### Identification of a crystal with a specified maximum zone-centre phonon frequency without LO shift among crystals that contain carbon

From a set of 8 crystals that contain carbon, a crystal with a maximum zone-centre phonon frequency without LO shift of 576 cm⁻¹, within 7 cm⁻¹, is to be found by successive MACE-MPA-0 calculations with MACE.

The following table lists the candidates together with their mean nearest-neighbour distance, taken from earlier calculations.

| candidate | mean nearest-neighbour distance (Å) |
|---|---|
| NbVPC (R3m) | 2.206 |
| B2SeC (I-42d) | 1.795 |
| Ta4PtSnC4 (P3m1) | 2.137 |
| Zr2Hf4P5C (Cm) | 2.483 |
| TaV4C5 (I4/mmm) | 2.049 |
| Nb4VC2N3 (P-6m2) | 2.202 |
| Si3Ge2PbC2 (Cm) | 2.134 |
| Ta2NbMoC4 (Cmm2) | 2.246 |

In previous results for crystals that contain carbon, the mean nearest-neighbour distance and the maximum zone-centre phonon frequency without LO shift tend to move in opposite directions, so a larger mean nearest-neighbour distance is taken to indicate a lower maximum zone-centre phonon frequency without LO shift when candidates are selected.

NbVPC is calculated first and gives 522 cm⁻¹.

The value falls short of the target, so a candidate with a smaller mean nearest-neighbour distance is chosen. For Si3Ge2PbC2 (2.134 Å), 662 cm⁻¹ is obtained.

Linear estimation based on the last two results indicates a mean nearest-neighbour distance of roughly 2.178 Å. The candidate nearest to this, Nb4VC2N3 at 2.202 Å, results in 598 cm⁻¹.

The wanted crystal could not be located among the candidates examined. It is inferred from the results and the governing rule that its mean nearest-neighbour distance lies between 2.202 Å and 2.206 Å, a range in which no untried candidate is found. Across the three runs performed, the closest value, 598 cm⁻¹, was computed for Nb4VC2N3.